We search for the thickness of a film with (001) faces that brings the work function of HfTi2N3 (Immm) to 3.250 eV within 0.002 eV, using PBE in Quantum ESPRESSO. We can run calculations only at 4.6, 9.3, 13.9 and 18.5 Å.

The search begins at 18.5 Å, which gives 3.246 eV. Because the first run sits at an end of the range and falls short, the search continues on the one remaining side. Setting 13.9 Å follows and yields 3.250 eV. This is close enough to 3.250 eV to meet the tolerance, so no further runs follow.